## Tuning RuMoTe2Se2 (P2/m) to a target lattice parameter b by way of the pressure

Goal: find the pressure at which the lattice parameter b of RuMoTe2Se2 (P2/m) reaches 3.5600 Å, within 0.0030 Å. Calculations with LDA in SIESTA 5.4.2 answer this. Runs are possible only at 0, 1, 2 and 4 GPa.

The first run, at 0 GPa, gives 3.5914 Å.

Current result too high, and pressure usually shortens the lattice parameters, so the search moves to 2 GPa. Result: 3.5585 Å.

This is within the tolerance, so the search ends.

Exactly 3.5600 Å would need about 1.91 GPa, interpolated between the runs.